### Determination of the biaxial strain in the (0001) plane that gives NaMoO3 (R-3c) a specified density

For NaMoO3 (R-3c), the biaxial strain in the (0001) plane is sought at which the density equals 4.900 g/cm³ within a tolerance of 0.005 g/cm³. The density is calculated with LDA using CP2K. Calculations are available only at -0.5, 0, +0.5 and +1 %.

Starting at +0.5 %, the calculation gives 4.928 g/cm³.

Because stretching a crystal usually lowers its density, a value that is too high points to +1 % as the next setting. This run gives 4.898 g/cm³.

This lies within the tolerance, and no further runs are required.

If interpolated between the runs, a value of exactly 4.900 g/cm³ is obtained at approximately +0.967 %.